Search among crystals that contain sulfur for a wanted maximum zone-centre phonon frequency without LO shift

Question: which of 8 crystals that contain sulfur has a maximum zone-centre phonon frequency without LO shift of 451 cm⁻¹, within 7 cm⁻¹? The maximum zone-centre phonon frequency without LO shift is calculated for one candidate at a time with r2SCAN in the unnamed plane-wave code.

Known mean nearest-neighbour distance per candidate, taken from previous calculations:

<table>
<tr><th>candidate</th><th>mean nearest-neighbour distance (Å)</th></tr>
<tr><td>MgZnS2 (Pmc2_1)</td><td>2.364</td></tr>
<tr><td>AgGaS2 (R-3m)</td><td>2.378</td></tr>
<tr><td>Cd5Te2S3 (R3m)</td><td>2.600</td></tr>
<tr><td>BaSrCu2S2F2 (P4mm)</td><td>2.453</td></tr>
<tr><td>Zn5Te2S3 (R3m)</td><td>2.390</td></tr>
<tr><td>Pb6Te2Se3S (P3m1)</td><td>3.105</td></tr>
<tr><td>CdAgAuSiS4 (I-4)</td><td>2.291</td></tr>
<tr><td>Mg3SeS2 (P3m1)</td><td>2.474</td></tr>
</table>

For crystals that contain sulfur, mean nearest-neighbour distance and maximum zone-centre phonon frequency without LO shift have mostly moved in opposite directions in earlier results: a larger mean nearest-neighbour distance, a lower maximum zone-centre phonon frequency without LO shift. Candidates are picked accordingly.

Run 1: CdAgAuSiS4. Result 494 cm⁻¹.

A larger mean nearest-neighbour distance should lower the result. Candidate Zn5Te2S3 (2.390 Å) gives 332 cm⁻¹.

From a linear estimate the target lies at a mean nearest-neighbour distance of about 2.317 Å. MgZnS2, with 2.364 Å, comes nearest of those left and gives 356 cm⁻¹.

Search ended without a match after three runs. From the results so far and the search rule, the wanted crystal should have a mean nearest-neighbour distance between 2.291 Å and 2.364 Å, but no untried candidate falls in that range. Closest result: CdAgAuSiS4, at 494 cm⁻¹.